Finding a crystal with a given Young's modulus among crystals that contain vanadium

Using MACE-MPA-0 in MACE, we look through 13 crystals that contain vanadium one by one for a Young's modulus of 49.8 GPa, within 10.0 GPa.

We already have the volumes per atom of all the candidates from earlier work:

```
candidate   structure  volume per atom (Å³)
K2TaVO6          Amm2                 12.91
TaVC2            P2/m                 10.21
TiNb2VO8         Pmmm                 11.60
NaLiV2Se4        P2/m                 20.43
TiVSi4           P2/c                 13.22
K2TaVO6         Fm-3m                 12.25
NbVSiC         P4/mmm                 12.61
Hf3VN4           Pmmm                 11.13
VHI          P6_3/mmc                 23.58
VFeSi2           P2_1                 11.98
Ti3VSi4Ge4       Imm2                 14.79
ScVSi2           Pmma                 14.93
VWGe4          P4/mmm                 15.15
```

Among crystals that contain vanadium, a larger volume per atom has mostly gone with a lower Young's modulus in earlier results. We use this to choose the next candidate.

Starting with Hf3VN4, the result is 314.3 GPa. This is above the target, so we move to a crystal with a larger volume per atom, namely NaLiV2Se4 (20.43 Å³), which gives 48.7 GPa. This crystal is the one sought, which ends the search after two runs.